Zn3BeS4 (P3m1): finding the biaxial strain in the (11-20) plane that gives the wanted minimum direct gap

The task: find the biaxial strain in the (11-20) plane at which Zn3BeS4 (P3m1) has a minimum direct gap of 2.34 eV, within 0.02 eV. We use PBEsol+D3 in GPAW for each run. We did not relax the structures with the same method. That step was done with r2SCAN. Only a fixed set of settings can be run: -2, -1, 0, +1 and +2 %.

We start at 0 %. The result is 2.49 eV. This is above the target. One point alone shows no direction, so we add a run at +2 %. It gives 2.20 eV. A straight line through the last two points meets the target at roughly +1.0 %. So we try +1 % next. The result is 2.35 eV. This is close enough to the target of 2.34 eV, and we stop after three runs.